Finding the share of Te replaced by Se that gives AlTe (single layer) its target mean nearest-neighbour distance

At which share of Te replaced by Se does the mean nearest-neighbour distance of AlTe (single layer) hit 2.4522 Å, within 0.0070 Å? We find out by running PBEsol calculations in VASP 6.6.1. Keep in mind that the calculations can only be done at 0, 16.7, 50, 83.3 and 100 %.

We start at 83.3 % and get 2.4645 Å.

That is too high, and one run does not show which way to move, so the second run goes at 100 %. It gives 2.4476 Å. That result is within the tolerance, which wraps up the search after two runs.